Search among crystals with the fluorite structure for a given density

I am looking for a crystal among 12 crystals with the fluorite structure whose density is 7.6 g/cm³, give or take 0.5 g/cm³. Each candidate is calculated separately with PET-OMat-S in UPET 0.3.1. The mean atomic mass of each candidate is known in advance, as listed here.

| candidate | mean atomic mass (u) |
|---|---|
| NiSi2 | 38.29 |
| LaH2 | 46.98 |
| MgO2 | 18.77 |
| PbF2 | 81.73 |
| NbH2 | 31.64 |
| ScH2 | 15.66 |
| NiPt2 | 149.62 |
| VH2 | 17.65 |
| NiAs2 | 69.51 |
| TaAl2 | 78.30 |
| CoW2 | 142.20 |
| SnO2 | 50.24 |

My choice follows a trend from earlier results for crystals with the fluorite structure: a higher mean atomic mass mostly means a higher density.

I began with VH2. Its density comes out as 4.7 g/cm³.

Since the result is below the target, I picked a crystal with a higher mean atomic mass: SnO2, at 50.24 u. It gives 7.3 g/cm³.

That matches the target of 7.6 g/cm³, and the search ends after two runs.